The goal is a formation energy of -0.327 eV/atom, within 0.080 eV/atom. The candidates are 10 crystals of space group Cmmm. We compute them one by one using PBE in CP2K 2026.2. Earlier calculations already give the mean nearest-neighbour distance for each candidate. The table shows them.

```
candidate   mean nearest-neighbour distance (Å)
ZrSi                                       2.75
MgAg3                                      2.90
Al4CuAg                                    2.56
TiGe3O8                                    1.92
W3O8                                       1.91
ZnCdO2                                     2.06
TiMo                                       2.68
VWO4                                       1.95
Hf3TiN4                                    2.23
Ba2SrZr3O9                                 2.28
```

For crystals of space group Cmmm, a larger mean nearest-neighbour distance mostly goes with a higher formation energy. That is what earlier results show. So it guides which candidate we pick.

1. The first candidate is Ba2SrZr3O9. Its formation energy comes out at -3.284 eV/atom.
2. Too low. We move to ZrSi, whose mean nearest-neighbour distance is larger at 2.75 Å. That gives -0.571 eV/atom.
3. Below target. We go to MgAg3, with its larger mean nearest-neighbour distance of 2.90 Å, and get -0.125 eV/atom.

Let me write down the range: 2.75 Å to 2.90 Å. That is where the mean nearest-neighbour distance of the crystal we want should fall, given the rule and the results so far. Next to it go the untried candidates. None of them fits inside the range. The search closes after three runs, with MgAg3 nearest at -0.125 eV/atom.